The question here is which of 17 crystals that contain titanium has a formation energy of -2.727 eV/atom, within 0.100 eV/atom. The formation energy is calculated with PBEsol in Quantum ESPRESSO 7.5, one candidate at a time.

We already have the mean nearest-neighbour distance of each candidate from earlier calculations. I have listed them here:

\begin{tabular}{lrr}
\hline
candidate & structure & mean nearest-neighbour distance (Å) \\
\hline
Zr3Ti3C2N4 & Pmm2 & 2.1703 \\
TiAl & P3m1 & 2.7902 \\
TiVO4 & Pnc2 & 1.8571 \\
Ti2GeO6 & C2 & 1.7715 \\
Ti3NbSi3Ge & Pm & 2.5771 \\
ZrTi2Si3O12 & P1 & 1.6816 \\
RbTiCuN2 & P-4m2 & 2.1872 \\
Ti3Ni3Si2Ge & P-6 & 2.4091 \\
Ti4NiPt3Ge4 & R3m & 2.4973 \\
HfTi4N5 & C2/m & 2.0840 \\
Zr3TiH8 & I4/mmm & 1.9734 \\
TiMoN2 & P-3m1 & 2.1290 \\
TiNbV2O8 & Immm & 1.9446 \\
Ba4HfTi2SnO12 & I4/mmm & 2.1659 \\
Ti12In2SiSn & P-6m2 & 2.8193 \\
ZrHfTi2N4 & P4mm & 2.1043 \\
KTiCuN2 & P-4m2 & 2.1608 \\
\hline
\end{tabular}

Earlier results for crystals that contain titanium show that those with a larger mean nearest-neighbour distance mostly have a higher formation energy, so I used that to guide the choice.

I started with ZrHfTi2N4, which gave -1.913 eV/atom. That is too high, so the next candidate has a smaller mean nearest-neighbour distance: TiVO4, with 1.8571 Å. It gave -2.763 eV/atom. That matches the target of -2.727 eV/atom within the tolerance, so this is the crystal I was looking for. It took two runs to find it.